### The biaxial strain in the (001) plane that gives SrTiO3 (cubic perovskite) a chosen density

Here, r2SCAN calculations in VASP 6.6.1 locate the biaxial strain in the (001) plane that gives SrTiO3 (cubic perovskite) a density of 5.22 g/cm³ to within 0.01 g/cm³. Runs are possible at -2, -1, 0, +1 and +2 % only.

The first run, at 0 %, gives 5.08 g/cm³. So far the result is too low, and stretching a crystal usually lowers its density. The next run therefore uses −1 % and yields 5.15 g/cm³. The last two runs, joined by a straight line, point to about −2.0 %. The search takes −2 %, the nearest available, and obtains 5.22 g/cm³. This meets the target of 5.22 g/cm³ within the tolerance, so no further run follows.